## Search among crystals that contain zirconium by transverse speed of sound

Calculations with LDA in Quantum ESPRESSO are made, candidate by candidate, to find which of 9 crystals that contain zirconium reaches a transverse speed of sound of 2.572 km/s within 0.090 km/s. Earlier calculations give the mean nearest-neighbour distance of every candidate, as listed in the following table.

```
candidate     structure  mean nearest-neighbour distance (Å)
ZrMnIrGe          F-43m                                 2.65
ZrN           rock salt                                 2.26
ZrPdGe     half-Heusler                                 2.62
ZrNbO4            P-4m2                                 2.06
ZrGeO4            I-4m2                                 1.92
ZrCO4          I4_1/amd                                 1.51
ZrH2             I4/mmm                                 2.05
Sc2ZrB6            R-3m                                 2.03
ZrSiO4         I4_1/amd                                 1.70
```

A trend is known from earlier results for crystals that contain zirconium: a larger mean nearest-neighbour distance mostly goes with a lower transverse speed of sound. It is applied here to guide the choice.

1. A value of 3.621 km/s is calculated for the first candidate, ZrNbO4.
2. A larger mean nearest-neighbour distance is sought because the last value is too high. The candidate ZrN (2.26 Å) is taken and gives 4.737 km/s.
3. The result for ZrN moved away from the target, against the rule of thumb, so the mean nearest-neighbour distance is not all that counts. The search is continued. With the result too high, ZrMnIrGe is calculated next, as its mean nearest-neighbour distance of 2.65 Å is larger. The value obtained is 2.553 km/s.

The target of 2.572 km/s is met, so this is the crystal that was looked for.